### A target density among crystals of space group P-3m1

The question: which of 10 crystals of space group P-3m1 has a density of 6.0 g/cm³, within 0.2 g/cm³? We calculate the density with PBE in CP2K, one candidate at a time.

We start from the known mean atomic mass of each candidate:

```
candidate  mean atomic mass (u)
NbMo2                      94.9
Nb2W                      123.2
BaCd2As2                  102.4
ZrWN2                      75.8
CoNiP2                     44.9
ScAl2FeO6                  25.1
AlIn2N3                    49.8
LuNbTe2                   130.8
ZrTaC2                     74.0
Ni2Bi3                    148.9
```

The choice is guided by earlier results for crystals of space group P-3m1, in which those with a higher mean atomic mass mostly have a higher density.

Our first calculation, for AlIn2N3, gives 7.1 g/cm³. Above the target, so we choose ScAl2FeO6, whose mean atomic mass of 25.1 u is lower, and obtain 4.0 g/cm³. A linear estimate from the last two results points to a mean atomic mass of roughly 41.0 u. The closest remaining candidate is CoNiP2, at 44.9 u, which gives 6.1 g/cm³. That is within the tolerance, so the search is over.